We determine, through calculations with PBEsol in VASP, the thickness of a film with (10-11) faces at which the mean nearest-neighbour distance of CaSi2 (R-3m) equals 2.5827 Å within 0.0010 Å. Because the runs could be performed only at 6.5, 9.7, 12.9 and 16.1 Å, the search for the wanted value is restricted to these settings.

Starting at 9.7 Å, the calculation returns 2.5784 Å. That value falls short of the target, but one run alone does not tell which way to move, so we add a run at 16.1 Å, which gives 2.5846 Å. The target lies between the results at 9.7 Å and 16.1 Å, so the next run is at 12.9 Å, between the two. It gives 2.5821 Å. That is close enough to the target of 2.5827 Å, and the search is complete after three runs.